Which pressure brings the band gap of MgHgH3F (Amm2) to 0.342 eV? We accept anything within 0.004 eV. To find out, we run PBE in the unnamed code. The catch is that runs exist for 0, 2, 4 and 8 GPa and for nothing in between.

The search begins at 8 GPa, which gives 0.400 eV. With the extreme setting yielding an excessive value in the first run, the remaining candidates all lie on a single side. The subsequent calculation at 4 GPa returns 0.340 eV. This meets the target 0.342 eV within the tolerance. No more runs are needed.